This memo reports a search among 12 crystals of three elements for one with an effective electron mass of 1.182 mₑ, to within 0.020 mₑ. Candidates are calculated one after another with rev-vdW-DF2 using CP2K 2026.2. Relaxation of the crystal structures had been carried out with r2SCAN+D3(BJ) beforehand.

From earlier calculations, the minimum direct gap of each candidate is:

| candidate | minimum direct gap (eV) |
|---|---|
| Mo2TeS3 (Cm) | 1.33 |
| Ge2H2O3 (R-3) | 4.63 |
| Sn2SeS3 (P3m1) | 1.14 |
| Si2H2O3 (R-3) | 6.34 |
| AlB7As8 (Fmm2) | 0.66 |
| AlB7N8 (Fmm2) | 3.68 |
| HfPtS4 (P2/m) | 0.98 |
| HfSeS (P2_1/m) | 0.94 |
| Hf2Se3S (P3m1) | 1.28 |
| MoTeSe (P6_3mc) | 1.23 |
| AlBN2 (Pmm2) | 2.58 |
| AlB7P8 (Fmm2) | 0.74 |

Earlier results for crystals of three elements show that those with a larger minimum direct gap mostly have a larger effective electron mass. This guides the choice of candidates.

1. Run 1: Hf2Se3S, with 0.496 mₑ.
2. That is too low, so a crystal with a larger minimum direct gap is next: Si2H2O3, with a minimum direct gap of 6.34 eV. It gives 1.179 mₑ.

Target of 1.182 mₑ met. This crystal is the one the search was after.